This section asks what pressure brings the lattice parameter c of Sr2TiBr2N2 (I4/mmm) to 14.3755 Å. A tolerance of 0.0900 Å applies, and the calculations use PBEsol in ABINIT 10.8.3. Calculations are available only at 0, 5, 10, 15 and 20 GPa.

The search begins at 20 GPa, which yields 14.2021 Å. The value so far is too low. It is known that pressure usually shortens the lattice parameters. The next run therefore uses 10 GPa, which gives 14.7342 Å. Fitting a straight line through the last two runs suggests about 16.7 GPa. At 15 GPa, the nearest available setting, the value is 14.4342 Å. The target is reached at 15 GPa, where the value is 14.4342 Å. Altogether three runs were made.